# Target Fermi velocity for Al (fcc): a scan over pressure

The target is a Fermi velocity of 15.289 ×10⁵ m/s for Al (fcc), with a tolerance of 0.010 ×10⁵ m/s. The setting varied is the pressure. Each run uses r2SCAN in VASP 6.6.1. The set of possible settings was limited to 0, 4, 8 and 16 GPa.

We begin at 8 GPa. The result is 15.499 ×10⁵ m/s. The result is above the target. With only one point, the direction is unknown. A run at 0 GPa gives 15.291 ×10⁵ m/s. The result is within the tolerance. No further runs are needed.